# Searching crystals that contain bismuth for a target volume per atom

This entry looks for a volume per atom of 16.545 Å³, to within 0.700 Å³, among 11 crystals that contain bismuth, calculating one candidate at a time with r2SCAN+rVV10 in the unnamed plane-wave code.

Below, each candidate with its mean atomic mass, which is known beforehand.

```
candidate	mean atomic mass (u)
GeBi3SbTe7 (P3m1)	142.88
SnBiSbTe4 (R-3m)	137.12
Bi3SbTe5Se (Cm)	146.57
AlInBiAs (R3m)	106.43
Ge2Bi2Te4Se (Cm)	128.07
Ca2NbBiO6 (Pmm2)	47.80
GeSnBi4Te8 (C2/m)	146.29
NbPb2BiO6 (Amm2)	81.23
Ca2NbBiO6 (Amm2)	47.80
Y3BiSe2O4 (Amm2)	69.76
Ba2TaBiO6 (Fm-3m)	76.06
```

Within crystals that contain bismuth, earlier results mostly pair a higher mean atomic mass with a larger volume per atom. The selection follows this. First candidate: GeBi3SbTe7, with a volume per atom of 33.014 Å³. The result lies above the target, so the search moves to a lower mean atomic mass. Y3BiSe2O4, at 69.76 u, gives 17.576 Å³. Too high. Next is Ca2NbBiO6 (Pmm2), which has a lower mean atomic mass (47.80 u), giving 16.145 Å³. Close enough to 16.545 Å³. This crystal is the one, found after three runs.